# On the choice of biaxial strain in the (010) plane that gives Ca3MnO4 (C2/m) a desired mean nearest-neighbour distance

The question here is at which biaxial strain in the (010) plane the mean nearest-neighbour distance of Ca3MnO4 (C2/m) reaches 2.3117 Å, within 0.0007 Å, and calculations with PBEsol in GPAW are used to answer it. At our disposal are runs at the settings -0.5, 0, +0.5 and +1 % and at no others, and it is within this set that the answer has to be found.

A first calculation at 0 % yields 2.3097 Å. It is known that stretching a crystal usually moves its atoms apart. With the current value too low, this fixes the side on which the search must continue, and the run with +1 % returned 2.3136 Å. The last two runs, joined by a straight line, suggest that the target is reached at about +0.51 %. We therefore take +0.5 %, the nearest setting, and obtain 2.3133 Å. No available setting gives a result within the tolerance. The target 2.3117 Å falls between the results for the neighbouring settings 0 % and +0.5 %, yet both remain too far from it. Of these, +0.5 % comes closest, at 2.3133 Å. Interpolating linearly between them, the target would be reached near +0.28 %.